## Which biaxial strain in the (001) plane gives Fe7Pd6Pt (P4/mmm) the wanted volume per atom

This search finds the biaxial strain in the (001) plane that gives Fe7Pd6Pt (P4/mmm) a volume per atom of 13.310 Å³, within 0.005 Å³. Each run is an EAM calculation in LAMMPS. Calculations are available only at -0.75, 0, +0.75 and +1.5 %.

A first calculation at 0 % returns 13.277 Å³. It is known that stretching a crystal usually gives it more volume. The value so far is too low, so the search continues with +0.75 %, which yields 13.312 Å³. This is within the tolerance, so the search ends. Between the runs, interpolation gives about +0.707 % for a value of exactly 13.310 Å³.